Our target is a strain normal to the plane of 1.55 % for Mg2Pt (P6_222), within 0.10 %. We vary the biaxial strain in the (10-10) plane and calculate each setting with PET-OMat-S in UPET 0.3.1. We treat the settings as a discrete list: -2, -1, +1 and +2 %. A run at any value outside this list is not possible.

A first calculation at −1 % gives 0.73 %.
The value so far is too low. Since a crystal that is stretched in a plane usually gets thinner across it, we move to −2 %, which gives 1.51 %.
This is within the tolerance, so the search stops here.